## Dependence of the density of Ta2NbVC3 (R3m) on the pressure

This section determines the pressure that brings the density of Ta2NbVC3 (R3m) to 11.28 g/cm³, to within 0.03 g/cm³, using MACE-MPA-0 as implemented in MACE. Calculations are available only at the settings 0, 5, 10 and 15 GPa.

At 0 GPa, the first calculation yields 10.93 g/cm³. It is established that pressure raises the density. Since the value so far is too low, the search moved to 5 GPa, where the calculation gave 11.13 g/cm³. A straight line through the last two runs reaches the target at about 8.7 GPa. The nearest available setting is 10 GPa, which gives 11.30 g/cm³. That result is within the tolerance, and the search is complete after three runs.